We searched 12 crystals of space group Pmm2 for a crystal whose formation energy equals −1.68 eV/atom to within 0.08 eV/atom, calculating one candidate at a time with SevenNet-0 in SevenNet 0.13.0.

Known values of the mean atomic mass for all candidates were as follows.

| candidate | mean atomic mass (u) |
|---|---|
| GeSn2Pb | 129 |
| LiAlSn2O6 | 37 |
| AlGa2InSb4 | 96 |
| AlCd3Ni3As | 77 |
| Ba2SrTi3O9 | 43 |
| In3Cu2Au2Sn | 123 |
| GeSn3O8 | 46 |
| In4PN3 | 67 |
| HfMoN2 | 76 |
| AlInAsP | 62 |
| CrFeNiPt | 90 |
| ZnBeHg2Te4 | 123 |

Among crystals of space group Pmm2, earlier results showed that the formation energy was mostly higher where the mean atomic mass was higher, and candidates were chosen accordingly.

For CrFeNiPt, the first crystal calculated, the result was −0.13 eV/atom. Since the value exceeded the target, the next candidate had a lower mean atomic mass. This was Ba2SrTi3O9 (43 u), which gave −3.15 eV/atom. The straight line through the previous two results reached the target at a mean atomic mass of about 66 u. Among those left, In4PN3 was nearest, at 67 u, and its result was 0.10 eV/atom. The next candidate, GeSn3O8, was chosen for its lower mean atomic mass of 46 u, because the previous value was too high. It gave −1.65 eV/atom. This matched the target of −1.68 eV/atom within the tolerance, so this crystal was the one being looked for.